The question was which of 10 crystals of space group Fmmm had a net spin moment per atom of 0.93 μB, within 0.07 μB. The net spin moment per atom was calculated for one candidate at a time with PBEsol in Quantum ESPRESSO.

The mean nearest-neighbour distance of each candidate, known from earlier calculations, was as follows.

```json
[
  {"candidate": "V2FeCo5N2", "mean nearest-neighbour distance (Å)": 1.9901},
  {"candidate": "Fe2Co", "mean nearest-neighbour distance (Å)": 2.4158},
  {"candidate": "MnFe2", "mean nearest-neighbour distance (Å)": 2.3969},
  {"candidate": "Mn2Cr", "mean nearest-neighbour distance (Å)": 2.3979},
  {"candidate": "FeCoB", "mean nearest-neighbour distance (Å)": 2.1076},
  {"candidate": "Fe3Co2", "mean nearest-neighbour distance (Å)": 2.4154},
  {"candidate": "Mn2Co", "mean nearest-neighbour distance (Å)": 2.3698},
  {"candidate": "TiTaN2O", "mean nearest-neighbour distance (Å)": 2.0107},
  {"candidate": "Fe4Co", "mean nearest-neighbour distance (Å)": 2.4194},
  {"candidate": "CoRu2", "mean nearest-neighbour distance (Å)": 2.5149}
]
```

In earlier results for crystals of space group Fmmm, those with a larger mean nearest-neighbour distance tended to have a larger net spin moment per atom. Candidates were chosen with this in mind. The search began with Mn2Co, which gave 1.21 μB. The result was too high, so a crystal with a smaller mean nearest-neighbour distance was taken next: FeCoB, whose mean nearest-neighbour distance is 2.1076 Å. It gave 0.95 μB. The crystal therefore met the requirement, and the search stopped here.